### Finding the biaxial strain in the (001) plane at which ScInSiGeO7 (P1) reaches a given in-plane stress

The task is to determine at which biaxial strain in the (001) plane the in-plane stress of ScInSiGeO7 (P1) comes to 2.1 GPa within 0.2 GPa. Each run is a PBE calculation in VASP. Runs are available only at -1, -0.5, +0.5 and +1 %, and no intermediate settings may be used.

Our first run is made at -1 %, and it gives -2.2 GPa.

So far the value is too low. Since more stretching needs more tensile stress, the next setting should lie on the side that corrects this, and we therefore try -0.5 %, which gives -1.1 GPa.

A straight line through the last two runs reaches the target at about +0.95 %. The nearest available setting is +1 %, and it gives 2.1 GPa.

Since this is close enough to the target of 2.1 GPa, no further runs are needed.